The lattice parameter c of Al5CoNi3Ru (Amm2) is to be brought to 20.45 Å, within 0.02 Å, by varying the share of Ni replaced by Pt. Each run is a PET-OMat-S calculation in UPET 0.3.1. Runs are possible only at the following settings: 0, 33.3, 66.7 and 100 %.

At 100 % the first run gives 20.64 Å.

With the first run at the edge of the range already too high, the remaining candidates all lie on one side. The next is 33.3 %, with 20.45 Å.

This lies within the tolerance of the target, so no further run is needed. Total: two runs.